# Tuning the volume per atom of InTe (rock salt) by pressure

To find the pressure at which InTe (rock salt) had a volume per atom of 30.879 Å³, within 0.070 Å³, a series of PET-OMat-S calculations was run in UPET. Runs were possible at 0, 0.5, 1 and 2 GPa and at no intermediate or further settings.

The first value obtained, at 0 GPa, was 31.147 Å³. At this stage the result was too high. It is known that pressure lowers the volume per atom, so the search moved to 0.5 GPa. There the value was 30.837 Å³. Since this fell within the tolerance, the search stopped after two runs. Interpolating between the runs, exactly 30.879 Å³ would have been reached at about 0.432 GPa.